# Finding the pressure that gives BeTe (zinc blende) a chosen minimum direct gap

For BeTe (zinc blende), we search for the pressure at which the minimum direct gap equals 3.535 eV within 0.004 eV. All runs use PBE in Elk. The calculations start from structures already relaxed with PBEsol. Only 0, 2, 4 and 6 GPa are available as settings for the runs.

The search begins at 2 GPa, which gives 3.589 eV.

This exceeds the target, and one point cannot tell the direction. A second run at 6 GPa gives 3.536 eV. This matches the target 3.535 eV within the tolerance, so no further run is needed. The search uses two runs.